Search among antimony-doped crystals that contain phosphorus for a crystal with a prescribed change in volume per atom

The aim was to identify, among 8 antimony-doped crystals that contain phosphorus, a crystal whose change in volume per atom is 1.844 % to within 0.080 %, with each candidate calculated in turn by PET-OMat-S in UPET.

The following table collects the distances to the site's neighbours of the candidates, which are known from earlier calculations.

| candidate | crystal structure | defect | mean distance to neighbours (Å) |
|---|---|---|---|
| ZnSiP2 | I-42d | Sb-doped, cell of 40 atoms | 2.7057 |
| CaP | P-62m | Sb-doped, cell of 72 atoms | 2.5906 |
| Al3Ga3As2P4 | Pmm2 | Sb-doped, cell of 24 atoms | 2.5983 |
| Ga2AsP | R3m | Sb-doped, cell of 28 atoms | 2.6043 |
| Zn2PN3 | Cmc2_1 | Sb-doped, cell of 36 atoms | 2.3434 |
| Be2SiGeP4 | I-4 | Sb-doped, cell of 32 atoms | 2.4485 |
| LiFeP | P4/nmm | Sb-doped, cell of 24 atoms | 2.4946 |
| Hf3Ru3As2P | P-6 | Sb-doped, cell of 27 atoms | 2.7329 |

For antimony-doped crystals that contain phosphorus, earlier results indicate that the change in volume per atom is mostly smaller where the distance to the site's neighbours is larger. We use this to guide the choice.

1. We began with Sb-doped Zn2PN3, whose change in volume per atom comes out as 6.871 %.
2. The value lies above the target, and the next candidate, Sb-doped ZnSiP2, has a larger distance to the site's neighbours of 2.7057 Å. It yields 2.257 %.
3. As the result is too high, Sb-doped Hf3Ru3As2P was taken next because of its larger distance to the site's neighbours, 2.7329 Å, and it gives 1.840 %.

Since this lies within the tolerance, this crystal is the one that was looked for, and three runs were needed in all.